PBE+D3(BJ) calculations in VASP are used to identify, among 13 point defects in crystals that contain molybdenum, a crystal whose maximum gap near the Fermi level equals 0.612 eV within 0.020 eV. One candidate is calculated at a time.

Values of the distance to the site's neighbours from earlier calculations are given below for all candidates.

| candidate | crystal structure | defect | mean distance to neighbours (Å) |
|---|---|---|---|
| W2Mo2SeS7 | P3m1 | Te-doped, cell of 48 atoms | 2.701 |
| Mo4Se5S3 | Pm | 20% As | 2.545 |
| WMoO4 | P-6m2 | 25% Cl | 2.518 |
| WMo3TeSe7 | Cm | S-doped, cell of 24 atoms | 2.409 |
| W2Mo2Se3S5 | P3m1 | Nb-doped, cell of 36 atoms | 2.450 |
| WMoTe2S2 | P3m1 | Se-doped, cell of 24 atoms | 2.545 |
| MoTeSe | P-6m2 | Cl-doped, cell of 24 atoms | 2.503 |
| Mo4SeS7 | Pm | Re-doped, cell of 24 atoms | 2.392 |
| WMoTeSe3 | P3m1 | Br-doped, cell of 24 atoms | 2.633 |
| W3MoTe4Se4 | Pmm2 | As-doped, cell of 24 atoms | 2.539 |
| WMoSeS3 | P3m1 | Nb-doped, cell of 24 atoms | 2.487 |
| W3MoSe8 | Pmm2 | As-doped, cell of 24 atoms | 2.529 |
| MoS2 | P6_3/mmc | W-doped, +1.5% biaxial strain in the (0001) plane, cell of 24 atoms | 2.410 |

Among point defects in crystals that contain molybdenum, a smaller maximum gap near the Fermi level has mostly been found together with a larger distance to the site's neighbours in earlier work. The selection is guided accordingly.

The search begins with As-doped W3MoTe4Se4, for which a maximum gap near the Fermi level of 0.349 eV is calculated. Since this result is too low, a crystal with a smaller distance to the site's neighbours is selected next: Re-doped Mo4SeS7, with 2.392 Å, which gives 0.607 eV. The target of 0.612 eV is thus met by this crystal, and no further candidates were examined.